For Zr3HfO8 (Pmm2), the strain along [001] under uniaxial stress is varied until the band gap reaches 4.13 eV within 0.01 eV. All runs use PBEsol in VASP 6.6.1. The workflow accepts 0, +1, +2 and +3 % as settings and no others.

The search starts at +3 %, where the result is 4.19 eV.

With the first run at an end of the range and its value too high, only one direction is left to explore. The workflow continues with +2 %: 4.16 eV.

The last two runs define a straight line that meets the target at about +1.0 %. The nearest possible setting, +1 %, yields 4.13 eV.

The target is met at +1 %, with 4.13 eV. This took three runs.